## Setting the volume per atom of Sn3Se4S2 (C2/m) through the choice of biaxial strain in the (100) plane

Which biaxial strain in the (100) plane gives Sn3Se4S2 (C2/m) a volume per atom of 24.76 Å³, within 0.02 Å³? Runs with PBE+D3(BJ) in GPAW 26.7.0 settle it. Only 0, +0.5, +1 and +1.5 % are available as settings for the runs.

A first calculation at 0 % yields 24.52 Å³. So far the result is too low, and stretching a crystal usually gives it more volume. The search therefore moves to +0.5 % and obtains 24.64 Å³. A linear estimate based on the last two runs gives about +1.00 %. The closest setting available is +1 %, with 24.76 Å³. That meets the target 24.76 Å³ within the tolerance. Search complete after three runs.